Among 10 crystals of space group P1, we look for a mean nearest-neighbour distance of 2.44 Å within 0.02 Å, calculating one candidate after another with r2SCAN in VASP. We start from the mean atomic mass of each candidate, already available and shown below.

```
candidate,mean atomic mass (u)
Mg2Zn2SeS3,44.3
AlIn5WO12,51.4
Mg3Si2Ge2SnN8,31.6
NaLiY2S4,42.0
ZnCu2GeS4,49.2
Sn4Se5S3,80.5
Al3GaPN3,28.0
Zn2Si2SbAsP2,55.7
Ag4SiGeS6,60.4
Al2Cu2TeSeS2,56.5
```

Among crystals of space group P1, a higher mean atomic mass has mostly gone with a larger mean nearest-neighbour distance in earlier results, and the search uses this as a guide.

The first candidate is AlIn5WO12, and its mean nearest-neighbour distance comes out as 1.97 Å.

The value is short of the target, so we pick Sn4Se5S3, whose mean atomic mass is higher at 80.5 u. The calculation gives 2.47 Å.

To bring the value down, the next candidate has a lower mean atomic mass. This is Ag4SiGeS6 at 60.4 u, giving 2.27 Å.

Status: no match found. The rule guiding the search, together with the results so far, puts the required mean atomic mass between 60.4 u and 80.5 u. None of the candidates not yet computed lies there. Closest result: Sn4Se5S3, with 2.47 Å.